# Density of BN (wurtzite) as a function of pressure

Target: a density of 3.54 g/cm³ ± 0.01 g/cm³ for BN (wurtzite). Parameter varied: pressure. Method: PW91, ABINIT. The protocol allows calculations at 0, 3, 6 and 9 GPa and at no intermediate or further settings.

The first run is made at 3 GPa and gives 3.49 g/cm³. At this stage the result is too low, and pressure raises the density. Setting 6 GPa is therefore run next. It gives 3.51 g/cm³. Drawing a straight line through the two latest results puts the target near 10.5 GPa, so the next run is at 9 GPa. It gives 3.54 g/cm³. That lies within the tolerance, and no further runs are needed.